At which strain along [11-20] under uniaxial stress does the volume per atom of AlInSbP (R3m) come to 28.36 Å³, within 0.02 Å³? I used PBE calculations in VASP to find out. The answer has to come from runs at -1, 0, +1 and +2 %, as I cannot run at any other setting.

A first calculation at 0 % gives 28.22 Å³.

The current value is too low. From physics, stretching a crystal usually gives it more volume. The next setting is therefore +2 %, and there the value is 28.50 Å³.

A straight line through the two latest runs points to about +1.0 %. The nearest available setting is +1 %, where I obtained 28.36 Å³.

That result lies close enough to the target of 28.36 Å³, and the search stops after three runs.

The table below records every run, in the order in which I performed them.

| strain (%) | volume per atom (Å³) |
|---|---|
| 0 | 28.22 |
| 2 | 28.50 |
| 1 | 28.36 |